The aim was a Fermi velocity of 7.20 ×10⁵ m/s for Nb2CN (R-3m), within 0.01 ×10⁵ m/s, by adjusting the biaxial strain in the (10-10) plane. All runs were PBEsol calculations in VASP 6.6.1. The set-up only allows runs at -1.5, -0.75, 0, +0.75 and +1.5 %, so I can't check any intermediate values.

The first run, at +1.5 %, gave 7.12 ×10⁵ m/s. The first run used a setting at one end of the range, and its result was too low. That leaves only the settings on one side, so I tried 0 % next, which gave 7.26 ×10⁵ m/s.

Fitting a straight line to the last two runs points to about +0.64 %. The run at +0.75 %, as close to that as the settings allow, gave 7.20 ×10⁵ m/s. That falls within the tolerance, so no further runs were needed.